This record addresses the following question: at which share of As replaced by Sb does the lattice parameter a of GaAs (zinc blende) reach 5.86 Å, within 0.02 Å? The answer is determined by calculations with PBE in the unnamed plane-wave code. Calculations are available only at the following settings: 0, 25, 50, 75 and 100 %.

The first run, at 100 %, gives 6.21 Å.

A value that is too high at the outermost setting leaves only one direction open. This was the outcome of the first run, and the search continued with 75 %, which gave 6.10 Å.

From the last two points, a linear estimate puts the target at roughly 20 %. The nearest setting is 25 %, where the result is 5.87 Å.

With this result the target of 5.86 Å is met within the tolerance, and the search ends.